**Tuning the band gap of Pb2SeS (R-3m) by biaxial strain in the (11-20) plane**

The aim is to find the biaxial strain in the (11-20) plane that brings the band gap of Pb2SeS (R-3m) to 0.34 eV, to within 0.01 eV. Calculations use PBE in VASP. Runs can only be done at 0, +1, +2 and +3 %.

At +2 %, the first result is 0.38 eV. That is too high, and one run does not show which way to go, so a second run follows at +1 %. It gives 0.42 eV. The linear estimate from the last two runs is about +3.0 %. At +3 %, the nearest setting available, the result is 0.34 eV. That is close enough to the target of 0.34 eV, and the search stops here.

Each of the runs just described is listed below, in the order in which it was made.

| strain (%) | band gap (eV) |
|---|---|
| 2 | 0.38 |
| 1 | 0.42 |
| 3 | 0.34 |